## Setting the minimum direct gap of LaCuS2 (P2_1/c) by varying the pressure

Calculations with r2SCAN in GPAW are used to find the pressure at which the minimum direct gap of LaCuS2 (P2_1/c) equals 1.490 eV within 0.020 eV. The crystal structures were relaxed beforehand with PBEsol. Only the settings 0, 4, 8 and 16 GPa are available for calculation, and no values in between can be run.

The first run, at 0 GPa, gives 1.550 eV. The opening run, at the extreme setting, gave a value above the target. That leaves settings on a single side, and 4 GPa came next, with a result of 1.503 eV. That result is within the tolerance, and the search stops after two runs.